Which of the 10 films that contain germanium reaches an ionisation energy of 4.630 eV, within 0.060 eV? We answer this by calculating candidates one at a time with PBEsol in the unnamed code.

Below are the values of band gap for all candidates, as obtained in earlier calculations.

```
candidate,crystal structure,film,band gap (eV)
Si4GeC(11-20),P3m1,3.6 Å,0.6
TiGeO4(010),Cmmm,6.4 Å,1.8
ScGe2SbTe5(010),Cm,8.9 Å,0.3
Zr2Ge4SeO11(10-11),–,"12 Å, Se at the surface",2.3
Ge3Se2O4(101),–,"7 Å, Se at the surface",0.7
GeSn4Te2S3(010),R3m,6.2 Å,0.4
Cd3HgGe4N8(010),–,"14 Å, Hg at the surface",1.0
LiGe2N3(110),Cmc2_1,4.8 Å,2.2
MgAg2GeTe4(100),I-42m,9.5 Å,0.4
Si5Ge4C(100),Imm2,3.7 Å,0.7
```

Within films that contain germanium, earlier results link a larger band gap to a higher ionisation energy in most cases. This relation shapes the choice of candidates. The first candidate is Cd3HgGe4N8(010), and its ionisation energy comes out as 5.920 eV. The result is above the target, which points to a crystal with a smaller band gap. Next is GeSn4Te2S3(010) (0.4 eV), giving 4.598 eV. With this value inside the tolerance, the search is complete and this crystal is the answer.